Choice of strain along [001] under uniaxial stress to reach a specified transverse strain for SiGeO4 (Cmmm)

This section determines, by PET-OMAD-S+D3(BJ) calculations in UPET 0.3.1, the strain along [001] under uniaxial stress that brings the transverse strain of SiGeO4 (Cmmm) to 0.35 % with a tolerance of 0.07 %. Runs may be carried out at -2.4, -1.2, +1.2 and +2.4 %, and at no other settings.

Run one is made at +1.2 % and gives −0.37 %.

The value so far is too low. Since a crystal that is stretched in one direction usually shrinks across it, the next setting lies on the side this indicates, and −2.4 % gives 0.76 %.

A straight line through the last two runs reaches the target at about −1.1 %. The nearest available setting is −1.2 %, which gives 0.37 %.

This falls within tolerance, so the search is complete after three runs.

The following table sets out all of the runs above, in the order in which they were performed.

| strain (%) | transverse strain (%) |
|---|---|
| 1.2 | −0.37 |
| −2.4 | 0.76 |
| −1.2 | 0.37 |